# Finding the biaxial strain in the (0001) plane that gives WGe3Pb3O12 (R3) a chosen minimum direct gap

For WGe3Pb3O12 (R3) I look for the biaxial strain in the (0001) plane at which the minimum direct gap comes to 3.63 eV, within 0.01 eV, using PBEsol calculations in Quantum ESPRESSO 7.5. The runs I have available cover -2, -1, 0, +1 and +2 % and nothing in between.

My first calculation is at 0 %. It gives 3.71 eV. So far the result is too high, but one point alone does not show the direction. At +2 % I obtain 3.75 eV. Since the last step took me further from the target, I go to -1 % on the other side. There I get 3.66 eV. If the value changed linearly, the target would be reached at about -2.0 %. The closest available setting is -2 %. It gives 3.62 eV. With 3.62 eV at -2 %, I have reached 3.63 eV within the tolerance, after four runs in total.

Here I summarise all of the runs above, keeping the order in which I made them.

| strain (%) | minimum direct gap (eV) |
|---|---|
| 0 | 3.71 |
| 2 | 3.75 |
| -1 | 3.66 |
| -2 | 3.62 |